Tuning the density of Cd4Se3S (Pm-3m) by biaxial strain in the (001) plane

For Cd4Se3S (Pm-3m), the biaxial strain in the (001) plane is sought that gives a density of 6.691 g/cm³, with a tolerance of 0.010 g/cm³. All runs use PET-OMAD-S in UPET. The protocol allows calculations at -1, 0, +1 and +2 % and at no intermediate or further settings.

Starting at 0 %, the calculation yields 6.872 g/cm³. At this stage the result is too high, and stretching a crystal usually lowers its density. Setting +1 % is therefore run next. It gives 6.782 g/cm³. The last two runs, joined by a straight line, place the target at about +2.0 %. At +2 %, the nearest setting available, the result is 6.690 g/cm³. This is within the tolerance, and the search ends.